On the dependence of the maximum zone-centre phonon frequency without LO shift of SiGe (P-3m1) on biaxial strain in the (11-20) plane

For SiGe (P-3m1), we seek the biaxial strain in the (11-20) plane that brings the maximum zone-centre phonon frequency without LO shift to 456 cm⁻¹, allowing a deviation of 1 cm⁻¹. The values come from GPAW 26.7.0 calculations with PBE. Calculations are available at 0, +0.8, +1.6 and +2.4 % and at no other settings.

A first calculation is made at 0 % and returns 467 cm⁻¹. The first run was placed at one end of the range of settings, and its result came out too high. Only settings on one side are left to try, so the search moves to +1.6 %, which gives 459 cm⁻¹. The linear estimate from the last two runs is about +2.20 %, and the nearest available setting, +2.4 %, yields 456 cm⁻¹. This lies within the tolerance of the target, and the search ends after three runs.

For reference, the table below lists every run in the sequence in which it was made.

```
strain (%)  max. phonon at Γ, no LO shift (cm⁻¹)
0                                            467
1.6                                          459
2.4                                          456
```